### Matching a target minimum direct gap within a set of crystals of space group Cc that contain sulfur

Which of 13 crystals of space group Cc that contain sulfur has a minimum direct gap of 2.272 eV, within 0.100 eV? The minimum direct gap is calculated with r2SCAN+rVV10 in VASP 6.6.1 for one candidate at a time. The calculations use structures relaxed earlier with PBEsol. The mean atomic mass of each candidate is already known:

```
candidate,mean atomic mass (u)
Cd2PbS3,88.03
Ag2GeS3,64.09
GaAgSeS,72.16
Cu2GeS3,49.32
Cd4SiS6,60.92
Ga2S3,47.13
Cd4GeS6,64.97
Li2GeS3,30.45
Al2S3,30.03
In2Ag2GeS6,64.58
In2S3,65.16
Au2GeS3,93.79
Cd4SnS6,69.16
```

The choice relies on earlier results for crystals of space group Cc that contain sulfur: where the mean atomic mass is higher, the minimum direct gap is mostly smaller. The search begins with Cd4SiS6, which gives 2.029 eV. Below target. Cu2GeS3, whose mean atomic mass is lower at 49.32 u, gives 0.406 eV. Cu2GeS3 moves the value away from the target. The rule of thumb fails here, and mean atomic mass is not the only factor. The search continues. With the value below the target, we moved to Al2S3, whose mean atomic mass of 30.03 u is lower, and found 3.509 eV. By a linear estimate from the last two results, the target lies at about 37.72 u in mean atomic mass. Next is Li2GeS3 (30.45 u): 3.010 eV. Above target. Ga2S3, whose mean atomic mass is higher at 47.13 u, gives 2.336 eV. This meets the target. Result: Ga2S3, 2.336 eV, after five runs.